### Adjustment of biaxial strain in the (100) plane to reach the required minimum direct gap of Si3Ge3N8 (Pm)

At which biaxial strain in the (100) plane does the minimum direct gap of Si3Ge3N8 (Pm) come to 4.416 eV, within 0.020 eV? HSE06@PBE calculations in GPAW were used to find out. The geometries used were taken from prior relaxations with PBE. No runs could be made outside the settings 0, +1, +2 and +3 %.

The search started at 0 %, which gave 4.509 eV. The search started from an end setting, where the value was found to be too high. This left settings on one side only. +2 % followed and yielded 4.284 eV. A linear estimate from the last two results put the target at about +0.8 %. The run was made at +1 %, the closest setting, and gave 4.409 eV. The result met the target of 4.416 eV within the tolerance, so no further runs were made.